**Picking from crystals that contain oxygen by band gap**

The question now is which of 11 crystals that contain oxygen has a band gap of 1.76 eV, to within 0.20 eV. I calculate the band gap with HSE12s in VASP 6.6.1, one candidate at a time. These values rest on structures that had already been relaxed, using r2SCAN rather than the present method. The table below lists the mean atomic mass of each candidate, which is already known.

\begin{tabular}{lr}
\hline
candidate & mean atomic mass (u) \\
\hline
TaRuPb2O6 (P4/mmm) & 79.24 \\
HfNbO4 (P-42\_1m) & 55.90 \\
Fe2O3 (R-3c) & 31.94 \\
SrSnO3 (cubic perovskite) & 50.87 \\
SnPbO3 (R-3) & 74.78 \\
BaSnO3 (R-3) & 60.81 \\
PbO2 (Pbcn) & 79.73 \\
PbO2 (Pa-3) & 79.73 \\
Al2CuAgO4 (P-6m2) & 36.17 \\
LiBO2 (I-42d) & 12.44 \\
LiO (P6\_3/mmc) & 11.47 \\
\hline
\end{tabular}

Within crystals that contain oxygen, earlier results point to a trend: the mean atomic mass and the band gap mostly move in opposite directions. I choose the next candidate with this in mind. For TaRuPb2O6, the first candidate, I find 0.00 eV. The result is too low. The next candidate should have a lower mean atomic mass, so I take BaSnO3, with 60.81 u, and obtain 4.66 eV. Drawing a straight line through the two latest points, I expect the target at a mean atomic mass of about 72.28 u. I take SnPbO3, at 74.78 u, the nearest one left, and obtain 4.29 eV. After three runs, I have to stop the search here. From the results so far and the rule that guided it, the crystal I want should have a mean atomic mass between 74.78 u and 79.24 u, but none of the candidates I have not yet tried falls in that range. The closest I came was TaRuPb2O6, with 0.00 eV.